The aim is to find, among 16 crystals of three elements, a crystal whose band gap is 1.221 eV to within 0.100 eV. Each candidate is calculated in turn with PBEsol+D3(BJ) using GPAW 26.7.0. The crystal structures were relaxed beforehand with PBEsol. The mean atomic mass, known beforehand for all candidates, is given in the table below.

| candidate | structure | mean atomic mass (u) |
|---|---|---|
| GaInN2 | R-3m | 53.1 |
| AgAuTe | Cmcm | 144.1 |
| In4Sb3As | P-4m2 | 112.4 |
| AgBiS2 | R-3m | 95.2 |
| Na2HF | P4/mmm | 16.5 |
| LiGaO2 | P4_12_12 | 27.2 |
| B3Sb2As | Imm2 | 58.5 |
| In4Sb3P | P-4m2 | 106.9 |
| Si3SnO8 | C2/m | 27.6 |
| In2PN | P3m1 | 68.7 |
| Ge6Se7S5 | P1 | 63.8 |
| CuAuTe | Cmcm | 129.4 |
| NaGaO2 | P6_3/mmc | 31.2 |
| InAlN2 | P3m1 | 42.5 |
| Ge2SiN4 | Pm | 32.8 |
| Al2AsP | Pmn2_1 | 40.0 |

Among crystals of three elements, earlier results indicate that a higher mean atomic mass usually goes with a smaller band gap. That trend is used to guide the search.

The first candidate is Si3SnO8, and its band gap comes out at 3.341 eV. That is too high, so the next candidate should have a mean atomic mass that is higher: AgBiS2, with 95.2 u. It gives 0.305 eV. A linear estimate from the last two results points to a mean atomic mass of roughly 74.8 u. The nearest remaining crystal is In2PN (68.7 u), and its result is 0.000 eV. This is a step away from the target for In2PN, which the rule of thumb did not predict, so the mean atomic mass is not the whole story. The search continues with the remaining candidates. As the result lies below the target, the search continues with NaGaO2, where the mean atomic mass is lower at 31.2 u, and obtains 1.274 eV. This is the one we were after, which ends the search after four runs.